The aim is to find, among 8 crystals of space group R-3 that contain niobium, a crystal whose elastic constant C13 is 190 GPa within 3 GPa. Each candidate is calculated in turn with SevenNet-0 in SevenNet.

The table lists the formation energy for each candidate, taken from earlier calculations.

```json
[
  {"candidate": "NbCo10Mo", "formation energy (eV/atom)": -0.064},
  {"candidate": "Ta6Nb", "formation energy (eV/atom)": -0.005},
  {"candidate": "LaNbSn2O6", "formation energy (eV/atom)": -2.217},
  {"candidate": "NbGa10Mo", "formation energy (eV/atom)": -0.161},
  {"candidate": "Li2NbBiO6", "formation energy (eV/atom)": -1.835},
  {"candidate": "TaNbAg2O6", "formation energy (eV/atom)": -1.905},
  {"candidate": "Na2TaNbO6", "formation energy (eV/atom)": -2.563},
  {"candidate": "Li2TaNbO6", "formation energy (eV/atom)": -2.610}
]
```

Within crystals of space group R-3 that contain niobium, formation energy and elastic constant C13 mostly rise together in earlier results, with a higher formation energy giving a higher elastic constant C13. This guides which candidate comes next.

The search starts with LaNbSn2O6, which gives 35 GPa. The value falls short, so the next candidate has a higher formation energy: Ta6Nb (−0.005 eV/atom), giving 189 GPa. Its result matches the target of 190 GPa within the tolerance, and the search stops after two runs.